The aim was a band gap of 1.649 eV for CsTlF3 (Fm-3m), within 0.020 eV, by adjusting the biaxial strain in the (001) plane. All runs were PBE calculations in CP2K 2026.2. For the geometries, I used structures that had been relaxed with LDA beforehand. The set-up only allows runs at -2, -1, 0, +1 and +2 %, so I can't check any intermediate values.

A first calculation at 0 % came out at 1.707 eV. Since the result is above the target and one run says nothing about the direction, I ran a second calculation at +2 %, which came to 1.770 eV.

Fitting a straight line to the last two runs points to about −1.8 %. The run at −2 %, as close to that as the settings allow, gave 1.503 eV. The runs at −2 % and 0 % lie on either side of the target. A run at −1 %, between the two, gave 1.607 eV. None of the available settings gets within the tolerance. The target of 1.649 eV sits between the results for −1 % and 0 %, adjacent settings, and the better of them is −1 % with 1.607 eV. A linear interpolation suggests the target would be reached at about −0.6 %.